**Which of the crystals that contain cadmium has the wanted Young's modulus**

Among 12 crystals that contain cadmium, one is sought whose Young's modulus lies within 4.00 GPa of 71.98 GPa. Candidates are calculated one after the other, using vdW-DF-C09 in SIESTA 5.4.2. Earlier calculations provide these values of the formation energy:

\begin{tabular}{lrr}
\hline
candidate & structure & formation energy (eV/atom) \\
\hline
Ca4ZnCdN4 & Cmmm & -1.005 \\
CdPbSeS & R3m & -0.608 \\
CdSb2 & Pna2\_1 & 0.161 \\
CsKCdSe2 & P-4m2 & -0.758 \\
Cd2Si & antifluorite & 0.234 \\
HfCdMoO6 & P312 & -2.550 \\
CdSe & zinc blende & -0.529 \\
CdMoSiO6 & P312 & -2.252 \\
MgCdH4O4 & C2/m & -1.534 \\
BaCd2TeC & P3m1 & -0.014 \\
CdH2O2 & P-3m1 & -1.174 \\
CdAg & CsCl type & -0.093 \\
\hline
\end{tabular}

The choice is guided by earlier results for crystals that contain cadmium. In these, a higher formation energy mostly comes with a lower Young's modulus.

Starting with CsKCdSe2 gives 19.28 GPa. The result is below the target. The next candidate should have a lower formation energy. CdMoSiO6, at -2.252 eV/atom, gives 150.29 GPa. By a straight line through the last two results, the target lies at a formation energy of about -1.359 eV/atom. Among those not yet calculated, MgCdH4O4 is closest, with -1.534 eV/atom. Its result is 94.51 GPa. A straight line through the last two results puts the target at a formation energy of about -1.244 eV/atom. Of the candidates left, CdH2O2 comes nearest, with -1.174 eV/atom. It gives 72.56 GPa. The search ends with this crystal, after four runs. Its result is within the tolerance.